The task is to find, among 10 crystals of four elements, one with an electronic permittivity of 3.4 within 0.1. Candidates are calculated one by one with PBEsol in VASP 6.6.1.

The table gives the band gap of the candidates, known from earlier calculations.

| candidate | structure | band gap (eV) |
|---|---|---|
| Na2Li2SeO | R3m | 1.6 |
| ScInBi2O6 | R-3 | 2.7 |
| Li4ZrTiO6 | C2 | 3.0 |
| Cs2CdSe2O6 | R-3m | 3.7 |
| La2YAlO6 | P3m1 | 2.7 |
| MgZnHF3 | Cmcm | 4.8 |
| HfTi2SiO8 | Pmm2 | 1.6 |
| Na3LiAl4O8 | C2 | 3.8 |
| La4TeSO4 | Cmmm | 2.3 |
| NaCuH2Se2 | C2 | 1.9 |

The search is guided by a trend seen in earlier results for crystals of four elements: where the band gap is larger, the electronic permittivity is mostly lower. First comes HfTi2SiO8. Its electronic permittivity is 5.2. The value is too high. With a larger band gap of 3.0 eV, Li4ZrTiO6 is next and gives 4.7. This is too high, so the next candidate has a larger band gap: Na3LiAl4O8, at 3.8 eV. It gives 2.7. A straight line through the last two results puts the target at a band gap of about 3.5 eV. Of the crystals left, Cs2CdSe2O6 comes nearest (3.7 eV) and gives 3.4. This crystal meets the target of 3.4 within the tolerance and is the one that was looked for.